**Finding a crystal with a given formation energy among crystals of space group R-3**

We look for a crystal with a formation energy of −1.597 eV/atom, within 0.060 eV/atom, among 10 crystals of space group R-3. Each candidate is calculated separately with PBEsol, using GPAW 26.7.0.

For each candidate, the volume per atom has been computed before. The following table lists these values.

| candidate | volume per atom (Å³) |
|---|---|
| Li3SbS3 | 19.76 |
| TaAl10Co | 15.20 |
| Mn3WO6 | 11.65 |
| Ti3SnO8 | 9.89 |
| Cu2WSnO6 | 10.91 |
| TiGeO3 | 13.99 |
| CaSnB2O6 | 10.99 |
| MgCdC2O6 | 10.27 |
| ZnMoO3 | 10.52 |
| MgGeO3 | 9.84 |

In earlier results for crystals of space group R-3, candidates with a larger volume per atom have mostly had a higher formation energy. This is used here to narrow the choice. For Cu2WSnO6, the first candidate, the result is −1.391 eV/atom. The result lies above the target, so the next choice is Ti3SnO8, with a smaller volume per atom of 9.89 Å³. This gives −2.587 eV/atom. A straight line through the last two results puts the target at a volume per atom of about 10.73 Å³. Of the candidates left, ZnMoO3 (10.52 Å³) comes nearest, and it gave −1.635 eV/atom. The result falls within the tolerance, so this crystal is the one sought, found after three runs.